The task is to find, among 15 crystals that contain nitrogen, a crystal with a band gap of 1.415 eV, within 0.200 eV. The band gap is computed for one candidate after another, using G0W0@PBE in ABINIT. The crystal structures were relaxed beforehand with r2SCAN. Each candidate's mean atomic mass is given below. These values are known before the search begins.

```
candidate          mean atomic mass (u)
CaMg2N2 (P-3m1)                   23.34
AlBAsN (P3m1)                     31.68
GaInN2 (P3m1)                     53.14
AgNO3 (R3m)                       33.97
ScAlN2 (P4/mmm)                   24.99
AlN (rock salt)                   20.49
AlGaBN3 (P3m1)                    24.92
ScN (rock salt)                   29.48
BN (rock salt)                    12.41
AlN (zinc blende)                 20.49
Sc2InN3 (P-3m1)                   41.13
BN (zinc blende)                  12.41
RbTiCuN2 (P-4m2)                  44.98
BN (wurtzite)                     12.41
GaN (rock salt)                   41.87
```

Earlier results give us a guide for crystals that contain nitrogen. In them, the mean atomic mass and the band gap mostly move in opposite directions. So a higher mean atomic mass points to a smaller band gap. The first candidate is BN (zinc blende). Its band gap comes out as 6.097 eV. The last result lies above the target. We pick Sc2InN3, since its mean atomic mass of 41.13 u is higher. Its result is 2.024 eV. A straight line through the last two results puts the target at a mean atomic mass of about 45.42 u. Of the remaining crystals, RbTiCuN2 comes nearest, with 44.98 u. It gives 0.942 eV. A linear estimate from the last two results suggests a mean atomic mass of about 43.30 u. Among those left, GaN is nearest, at 41.87 u. Its result is 1.369 eV. The result for GaN, 1.369 eV, meets the target of 1.415 eV. The search took four runs.